The aim of this numerical experiment is to find, among 10 crystals that contain tantalum, one whose formation energy is -0.7763 eV/atom within 0.0500 eV/atom. The formation energy is calculated with PBEsol in the unnamed code, one candidate at a time. The following table lists the volume per atom of each candidate, as known from earlier calculations.

| candidate | structure | volume per atom (Å³) |
|---|---|---|
| TiTaGe2 | P4mm | 16.2 |
| ZrTa2Nb3N6 | Cm | 10.6 |
| TaAlCo2 | Heusler | 12.8 |
| Ta2Al3Pt | P6_3/mmc | 15.2 |
| TaAl5CuW | P4/mmm | 14.9 |
| TaAlCuAg | P4mm | 14.9 |
| Ta2WMoN4 | Amm2 | 10.3 |
| TaAlNiIr | P4mm | 13.7 |
| TaNbH2O6 | R-3 | 8.9 |
| TiTaNb2C4 | I-4m2 | 10.7 |

For crystals that contain tantalum, earlier results indicate that a larger volume per atom mostly comes with a higher formation energy, so the next candidate is picked accordingly.

The calculation for TaAlNiIr, the first candidate, yields -0.6179 eV/atom. To bring the value down toward the target, a crystal with a smaller volume per atom is chosen next: TaAlCo2, at 12.8 Å³, which gives -0.4763 eV/atom. The result for TaAlCo2 moved away from the target, contrary to the rule of thumb, so the volume per atom is evidently not the only factor. The search continues nonetheless. Because the last result is too high, we move to TiTaNb2C4, whose volume per atom of 10.7 Å³ is smaller. The calculation yields -0.7540 eV/atom. Since the value falls inside the tolerance, the search ends here with this crystal as the one sought.